## Ionisation energy as the selection criterion among films that contain potassium

Which of 12 films that contain potassium has an ionisation energy of 6.44 eV, within 0.20 eV? To answer this, HSE06 calculations in VASP were run for one candidate at a time. Before these calculations, the structures were relaxed with PBE.

Earlier calculations had already given the band gap for every candidate. These values are shown in the table.

```
candidate       crystal structure                    film  band gap (eV)
RbKAu2(110)               Heusler                  14.5 Å          0.657
K3P(0001)                P6_3/mmc                  15.2 Å          0.729
K2PdAs2(100)                 Cmcm                   6.6 Å          1.335
KF(001)                         –   8 Å, K at the surface          6.653
K4NaCl5(100)                 C2/m                   6.4 Å          4.142
K2IBr(110)                 P4/mmm                  14.8 Å          4.300
K4BeAsP(11-20)                R3m                   5.7 Å          0.929
KCl(110)                rock salt                  11.3 Å          5.498
KScBr4(010)                  Cmmm                  10.6 Å          3.904
K4ZnP2(11-20)                R-3m                  14.2 Å          1.004
KYS2(11-20)                  R-3m                   8.1 Å          3.537
KNa2F3(001)                     –  8 Å, Na at the surface          6.614
```

Earlier results for films that contain potassium showed that those with a larger band gap mostly had a higher ionisation energy. This trend guided the choice of candidates. The first candidate was RbKAu2(110), with a calculated ionisation energy of 3.45 eV. The result lay below the target. The next candidate, KScBr4(010), had a larger band gap (3.904 eV) and gave 7.64 eV. The last two results, joined by a straight line, pointed to a band gap of about 2.974 eV. Among the remaining crystals, KYS2(11-20) was closest at 3.537 eV, giving 5.34 eV. Search outcome: no match after three runs. Expected band gap of the wanted crystal, from the data and the search rule: 3.537 eV to 3.904 eV. Untried candidates in that range: none. Closest result: KYS2(11-20), 5.34 eV.